Reaching a set band gap in BN (wurtzite) by changing the shear strain between [11-20] and [1-100]

Target: a band gap of 4.86 eV for BN (wurtzite), with a tolerance of 0.01 eV. We vary the shear strain between [11-20] and [1-100] and calculate each case with PBEsol in FLEUR. We used structures already relaxed with HSE06 and did not relax them again. The settings we can actually compute are 0, +0.75, +1.5 and +2.25 %, and no others.

The first run, at 0 %, gives 4.95 eV. The first run used an end of the available range and gave a value above the target. Only settings on one side remain, so +0.75 % is run next. It gives 4.92 eV. A straight line through the last two runs reaches the target at about +2.25 %. The nearest available setting is +2.25 %, and it gives 4.86 eV. The result matches 4.86 eV within the tolerance, which ends the search after three runs.